At which pressure does the volume per atom of TiNi2RuSi8 (Cmmm) come to 13.2 Å³, within 0.1 Å³? PBEsol calculations in VASP were used to find out. Runs were possible only at 0, 4, 8, 12 and 16 GPa.

The search started at 0 GPa, which gave 14.1 Å³. Because pressure lowers the volume per atom, and because the value so far was too high, the search continued with 4 GPa. This run gave 13.7 Å³. A straight-line estimate through the last two results gave roughly 9.0 GPa. Rounded to the nearest available setting, 8 GPa, this yielded 13.4 Å³. By linear estimate from the two latest runs, the target lay near 10.7 GPa. The next run used 12 GPa and gave 13.2 Å³. That value lay within the tolerance, and the search was closed.